The target for B3Sb2As (Imm2) is a density of 5.99 g/cm³, within 0.01 g/cm³. The setting to find is the biaxial strain in the (001) plane, and LDA calculations in CP2K are used for it. Calculations can be done at -1.5, -0.75, 0, +0.75 and +1.5 % and at no other setting.

The search begins at 0 %, with a result of 6.08 g/cm³. So far the result is too high. We know that stretching a crystal usually lowers its density. That points to +1.5 %, which gives 5.95 g/cm³.

The linear estimate from the last two runs is about +1.04 %. The closest available setting is +0.75 %, and it gives 6.01 g/cm³. The search ends without a match. The target of 5.99 g/cm³ falls between the results for +0.75 % and +1.5 %, two neighbouring settings, and neither result is close enough. +0.75 % comes nearest with 6.01 g/cm³. Interpolating linearly puts the target at about +1.00 %.